The question here is which biaxial strain in the (001) plane gives InTe (rock salt) a volume per atom of 28.6 Å³, to within 0.1 Å³. Calculations with PBE+D3(BJ), run in Quantum ESPRESSO, are used to answer it. Within this protocol, a run can be made at each of -3.6, -2.4, -1.2 and 0 %, and at no setting outside this list.

The first run, at 0 %, gives 29.5 Å³. The present result is too high, and stretching a crystal usually gives it more volume. This points to -2.4 % as the next setting. There the value comes out at 28.6 Å³. This value satisfies the tolerance, so the protocol stops at this point.